**On the shear strain between [110] and [001] needed for a given band gap in ZnTe (zinc blende)**

Calculations with HSE06 in VASP 6.6.1 are used to find at which shear strain between [110] and [001] the band gap of ZnTe (zinc blende) comes to 2.151 eV, within 0.006 eV. Runs could be performed at 0, +1.12, +2.25 and +3.38 % and at no other settings.

To begin with, a run at +1.12 % gives 2.109 eV. Too low as it stands, the result leaves the direction open, so the next run is placed at +2.25 %. It gives 2.069 eV. On a straight line through the two latest results, the target falls at about −0.1 %, and the run at 0 %, the nearest available setting, gives 2.148 eV. That result is within the tolerance, and no further runs were needed.